Finding the strain along [001] under uniaxial stress that gives HfS3 (P2_1/m) a set volume per atom

At which strain along [001] under uniaxial stress does HfS3 (P2_1/m) reach a volume per atom of 19.466 Å³, within 0.006 Å³? CHGNet 0.3.0+D3(BJ) calculations in the chgnet package answer this. Runs can be made at -3, -2, -1 and 0 % only.

First, at 0 %, the result is 19.480 Å³. Value too high. Since stretching a crystal usually gives it more volume, next: -2 %, giving 19.386 Å³. The target lies between the results at -2 % and 0 %, so -1 % comes next and gives 19.465 Å³. The target of 19.466 Å³ is met within the tolerance, and the search stops here.